Which of 12 crystals of three elements has a minimum direct gap of 1.40 eV, within 0.20 eV? Minimum direct gap is calculated for one candidate at a time with PBEsol in VASP 6.6.1. Before the property calculations, each structure was relaxed with PBE. The following table lists the known mean atomic mass of each candidate.

| candidate | structure | mean atomic mass (u) |
|---|---|---|
| ZrHfO4 | I4_1/a | 55.62 |
| Na3HF2 | C2/m | 18.00 |
| ScInO3 | R3c | 41.55 |
| Si2CO6 | C222 | 18.24 |
| HfMoO5 | I4mm | 50.63 |
| ZrWO5 | I4mm | 50.72 |
| Al5BiSb4 | I-4m2 | 83.09 |
| Mg4V2O9 | P-3c1 | 22.87 |
| ZnGa2O4 | spinel | 38.40 |
| ZrSi2O6 | C222 | 27.04 |
| Mg3ZnO4 | R-3m | 25.29 |
| TaVO5 | Pm | 44.56 |

Trend used for selection, valid for crystals of three elements: a higher mean atomic mass usually goes with a smaller minimum direct gap, according to earlier results.

The first candidate is Mg3ZnO4. Its minimum direct gap is 3.05 eV. This is too high, so a crystal with a higher mean atomic mass is next: TaVO5, with 44.56 u. It gives 1.48 eV. This crystal fits the search, which ends after two runs.